Finding a crystal with a target density among crystals that contain ruthenium

Which of the 15 crystals that contain ruthenium has a density within 0.200 g/cm³ of 7.988 g/cm³? I calculated the candidates in turn with HSE06, using the unnamed plane-wave code. Each candidate's mean atomic mass, which was available beforehand, is given below.

| candidate | structure | mean atomic mass (u) |
|---|---|---|
| BaCaInRuO6 | F-43m | 48.93 |
| Ta2NbRuN4 | Pmm2 | 76.49 |
| Ti2AlRu3 | P4/mmm | 70.99 |
| Al6Co2RhRu3 | Cmmm | 57.16 |
| AlRu | CsCl type | 64.03 |
| Ba2RuBO6 | Fm-3m | 48.25 |
| Sr2CaRuO6 | I4/m | 41.24 |
| Ca2AlRuO6 | Fm-3m | 30.42 |
| InRuPb | Imma | 141.03 |
| CuRuMo2 | Cmmm | 89.13 |
| Ti3Ru2W | P4/mmm | 88.26 |
| Nb2Ru | I4/mmm | 95.63 |
| Al3NiRu2 | P4/mmm | 56.96 |
| Al2Ru | Pnma | 51.68 |
| NbRuMo2 | F-43m | 96.47 |

Earlier results for crystals that contain ruthenium show that those with a higher mean atomic mass mostly also have a higher density, and this is used to guide the choice of candidates.

For the first candidate, Al3NiRu2, the density comes out as 7.406 g/cm³.

Too low, so AlRu was next, as its mean atomic mass of 64.03 u is higher. The result was 8.096 g/cm³.

With this result, the crystal sought has been found, after two runs.